Searching crystals that contain titanium for a target maximum zone-centre phonon frequency without LO shift

Search among 16 crystals that contain titanium for one with a maximum zone-centre phonon frequency without LO shift of 327 cm⁻¹, with a tolerance of 20 cm⁻¹. The maximum zone-centre phonon frequency without LO shift of each candidate is calculated in turn, with MACE-MPA-0 in MACE 0.3.16.

The table below collects the volume per atom of each candidate, known from previous calculations.

```
candidate	volume per atom (Å³)
Ti2NiIrSi2 (Pmn2_1)	14.1
ZrTi4N5 (Immm)	10.2
Ti2W2SiGe (P4mm)	15.8
Hf2TiMoSi4 (Pmm2)	16.4
TiVSi (half-Heusler)	17.5
La2TiCoS6 (P4/mmm)	19.8
Ti3AuC (Pm-3m)	14.3
HfTiS4 (P-4m2)	19.2
BaCaTi2O6 (P-6m2)	14.0
Y3Ti2AlO9 (P-3m1)	11.3
Hf2Ti2VN5 (C2/m)	10.4
TiNbW2C4 (Pmm2)	10.7
ZrTiMoN3 (I4mm)	10.9
Zr2HfTiSe8 (Pmm2)	22.7
La3Sc2TiO9 (Cmmm)	13.1
TiCu (CsCl type)	14.6
```

Previous data on crystals that contain titanium link a larger volume per atom to a lower maximum zone-centre phonon frequency without LO shift in most cases, and that steers which candidate comes next. First candidate: Ti2W2SiGe, with a maximum zone-centre phonon frequency without LO shift of 366 cm⁻¹. Above target, so the next pick is Hf2TiMoSi4, whose volume per atom, 16.4 Å³, is larger. Result: 326 cm⁻¹. Found it. This crystal meets the tolerance after two runs.